Searching crystals of four elements for a given minimum direct gap

Here's a search through 8 crystals of four elements for a minimum direct gap of 0.49 eV (tolerance 0.06 eV). Each minimum direct gap is an r2SCAN+D3(BJ) calculation in VASP, done one candidate at a time.

These are the candidates, along with their mean atomic mass, which is already known:

| candidate | structure | mean atomic mass (u) |
|---|---|---|
| W4TeSe4S3 | Cm | 106.3 |
| TiSn3SeS7 | Cm | 58.9 |
| Ga4TeSeS2 | P3m1 | 68.7 |
| ScSbTe2Se | P2_1/m | 100.2 |
| RbAg2PS4 | I-42m | 57.6 |
| TeH4CN2 | P2_12_12 | 21.5 |
| GaInAsP | P3m1 | 72.6 |
| In4Bi2Te8Se | Cm | 131.8 |

Earlier results for crystals of four elements show that a higher mean atomic mass mostly goes with a smaller minimum direct gap, so that's a useful guide for picking the next candidate.

Starting with ScSbTe2Se, the calculated minimum direct gap is 1.13 eV. That's too high, so next is a crystal with a higher mean atomic mass: In4Bi2Te8Se, at 131.8 u. It gives 0.46 eV. This one meets the target of 0.49 eV, so the search ends here after two runs.